The aim is to find, among 13 crystals that contain potassium, a crystal whose mean nearest-neighbour distance is 2.0466 Å to within 0.0400 Å. Candidates were calculated one after another using r2SCAN in VASP 6.6.1.

Each candidate is listed below together with its known mean atomic mass.

```
candidate         structure  mean atomic mass (u)
KMgH3      cubic perovskite                  13.3
KPdF3      cubic perovskite                  40.5
KAs4BrO6             P6/mmm                  42.9
KScTi2O6             P4/mmm                  27.6
KSrZrNbO6          P4_2/mmc                  40.7
K2TaI6                Fm-3m                 113.4
K2AgAs                 Cmcm                  65.2
K3BiCl6               Fm-3m                  53.9
KGe2Br5              I4/mcm                  73.0
KTaS3                   R3m                  63.2
K5NaTe3               P-62m                  66.8
K2WBr5Cl               I4mm                  77.4
Cs5KS6                 Amm2                  74.7
```

In earlier results for crystals that contain potassium, crystals with a higher mean atomic mass have mostly shown a larger mean nearest-neighbour distance. This observation is used to choose among the candidates.

The value obtained for KSrZrNbO6, the starting candidate, is 2.1750 Å.

The value lies above the target. KScTi2O6, whose mean atomic mass is lower at 27.6 u, is therefore calculated next and gives 2.0602 Å.

This crystal meets the target within the tolerance and is the one sought.